# Target minimum direct gap of InTe (P6_3/mmc) and the biaxial strain in the (0001) plane that yields it

Calculations with HSE06 in PySCF determine at which biaxial strain in the (0001) plane the minimum direct gap of InTe (P6_3/mmc) comes to 1.543 eV within 0.030 eV. All calculations use structures that we first relax with PBE+D3(BJ). The available settings are limited to -3.6, -2.4, -1.2 and 0 %.

The first run, at 0 %, gives 0.850 eV.

The result at the extreme setting lies below the target, which leaves settings on a single side. Of these, -1.2 % is the next to run, and it returns 1.074 eV.

The last two runs define a straight line that meets the target at about -3.7 %. We therefore calculate at -3.6 %, the nearest option, which gives 1.546 eV.

The search therefore ends after three runs, since the result falls within the tolerance.

All runs from the procedure above appear in the following table in the order we carried them out.

| strain (%) | minimum direct gap (eV) |
|---|---|
| 0 | 0.850 |
| -1.2 | 1.074 |
| -3.6 | 1.546 |